This entry records a search among 11 crystals of space group R-3m for one with a maximum zone-centre phonon frequency without LO shift of 415.8 cm⁻¹, to within 20.0 cm⁻¹. Candidates are calculated one after another using MACE-MPA-0 in MACE 0.3.16. The volume per atom of each candidate is known from earlier calculations and is listed below.

| candidate | volume per atom (Å³) |
|---|---|
| PbSnS2 | 26.177 |
| Zn2SeS | 17.920 |
| AgMo | 16.457 |
| LuYCu6 | 16.970 |
| Li4AlAgPd2 | 14.201 |
| TiSi5N8 | 8.922 |
| Co2Ni2Cu | 11.104 |
| ScIn3Cd2O8 | 14.215 |
| Y4AlN5 | 13.496 |
| YSc2AlN4 | 11.562 |
| Zn2Ga3InO8 | 11.413 |

Among crystals of space group R-3m, a larger volume per atom has in earlier results mostly gone with a lower maximum zone-centre phonon frequency without LO shift, and the selection is made accordingly. For YSc2AlN4, the first candidate, the calculation gave 646.9 cm⁻¹. The result exceeds the target. The next candidate is therefore AgMo, whose volume per atom is larger at 16.457 Å³. Its result was 156.5 cm⁻¹. Drawing a straight line through the previous two results pointed to a volume per atom of about 13.869 Å³. Among those left, Li4AlAgPd2 (14.201 Å³) was closest. Its result was 422.2 cm⁻¹. The result matches the target of 415.8 cm⁻¹, so this is the crystal that was looked for. The search took three runs.